### Candidates among crystals of four elements for a required minimum direct gap

A minimum direct gap of 0.6 eV, to within 0.1 eV, is sought among 13 crystals of four elements. One candidate at a time is calculated with r2SCAN in VASP.

The table below lists the candidates together with their formation energy, as obtained in earlier calculations.

| candidate | structure | formation energy (eV/atom) |
|---|---|---|
| Zn4SiSnO8 | F-43m | -1.8925 |
| Sr2MgPb2O7 | P-42_1m | -1.9711 |
| GeSnTeS | R3m | -0.2017 |
| Y4Zr3HfO14 | R-3m | -3.8674 |
| La2YAlO6 | P3m1 | -3.3316 |
| MoSnPbO6 | P312 | -1.8547 |
| YAgTeS | Pmm2 | -1.2526 |
| Au2SiPbS4 | I222 | -0.4692 |
| MgSnPb2Te4 | P2/m | -0.5484 |
| Zn2GaCuTe4 | I-42m | -0.4551 |
| YTi2AgO6 | Pmn2_1 | -3.0250 |
| MgZnCd2Te4 | Pm | -0.6711 |
| Al2InAsP2 | Imm2 | -0.5897 |

In earlier results for crystals of four elements, the formation energy and the minimum direct gap mostly change in opposite directions: a higher formation energy is accompanied by a smaller minimum direct gap. The choice of candidates follows this trend.

The first crystal calculated is Au2SiPbS4, with a minimum direct gap of 1.6 eV.

As the value lies above the target, GeSnTeS is selected, having a higher formation energy of -0.2017 eV/atom. It gives 0.6 eV.

For GeSnTeS, 0.6 eV is found, which satisfies the target. In all, two runs were required.